Here 10 crystals of space group F-43m are checked one at a time for a longitudinal speed of sound of 9.00 km/s, to within 0.20 km/s, using MACE-MPA-0 in MACE.

Here is the mean nearest-neighbour distance of each candidate, from earlier calculations.

| candidate | mean nearest-neighbour distance (Å) |
|---|---|
| BeCoNiGe | 2.3866 |
| MgGa4CdO8 | 2.0268 |
| AlCoMo2 | 2.6264 |
| FeCoRuSi | 2.5097 |
| MgZnAl4O8 | 1.9382 |
| TiCO4 | 1.4475 |
| Al4GaCuO8 | 1.9120 |
| MgTi4CoO8 | 2.0018 |
| Ni4CuAgTe8 | 2.5962 |
| AlNiWMo | 2.6340 |

The choice is guided by earlier results for crystals of space group F-43m. There, crystals with a larger mean nearest-neighbour distance mostly had a lower longitudinal speed of sound. For MgTi4CoO8, the first candidate, the calculation gives 7.55 km/s. The result is too low. We move to TiCO4, whose mean nearest-neighbour distance is smaller at 1.4475 Å, and get 8.90 km/s. This is the crystal we were looking for, so the search stops here.